Using PET-OMAD-S in UPET 0.3.1, we calculate the transverse speed of sound of one candidate after another from 11 crystals of space group Pm-3m until one comes within 0.070 km/s of 1.843 km/s.

Each candidate's mean nearest-neighbour distance, known from earlier work of this kind, is given in the table that follows.

| candidate | mean nearest-neighbour distance (Å) |
|---|---|
| CaZn3O4 | 2.20 |
| Ta4C3N | 2.21 |
| Rb3KI4 | 3.62 |
| Sr3PbTe4 | 3.28 |
| K4ClF3 | 2.83 |
| GePb3Se4 | 3.00 |
| Sn3PbSe4 | 2.99 |
| Li4HCl3 | 2.47 |
| Sr4SeO3 | 2.75 |
| Ta3InC | 2.32 |
| CsK3F4 | 2.77 |

The choice is guided by earlier results for crystals of space group Pm-3m, in which those with a larger mean nearest-neighbour distance mostly have a lower transverse speed of sound.

1. First, Rb3KI4 is calculated, giving 1.183 km/s.
2. As the result lies below the target, the next choice is Sr3PbTe4, with a smaller mean nearest-neighbour distance of 3.28 Å. It gives 1.862 km/s.

That matches the target, 1.843 km/s, and the search ends here.